This search looks for the biaxial strain in the (0001) plane at which the in-plane stress of Cd4TeSe2S (P3m1) comes to -0.9 GPa, within 0.1 GPa. Each run uses r2SCAN in GPAW. Only the values -1, -0.5, +0.5 and +1 % can be sampled in the calculations.

At -0.5 %, the first run gives -0.4 GPa. The value so far is too high. We know that more stretching needs more tensile stress. The next run therefore used -1 %. It gave -0.8 GPa. This is within the tolerance of the target. The search ends here.